Which of 9 crystals of space group P6_422 has a volume per atom of 13.732 Å³, within 0.300 Å³? To find out, the volume per atom is calculated with PBE in the unnamed code, one candidate at a time.

The following table gives the known mean atomic mass for every candidate.

```
candidate  mean atomic mass (u)
VSi2                         36
NbSi2                        50
WSn2                        140
CrSn2                        96
HfSi2                        78
TaSi2                        79
MoSn2                       111
GeO2                         35
WPb2                        199
```

In earlier calculations on crystals of space group P6_422, a higher mean atomic mass has mostly been accompanied by a larger volume per atom, which gives the search a sensible direction.

First in line is CrSn2, with a calculated volume per atom of 21.689 Å³. That is too high, so the next candidate should have a lower mean atomic mass: VSi2, with 36 u. It gives 12.772 Å³. Since the value is below the target, the search moves to a crystal with a higher mean atomic mass, namely NbSi2 (50 u), which gives 14.739 Å³. The search closes here with nothing found. The results so far, read together with the rule that guided each choice, place the wanted mean atomic mass between 36 u and 50 u. No candidate left to try lies in that range, and the closest any result came was VSi2's 12.772 Å³.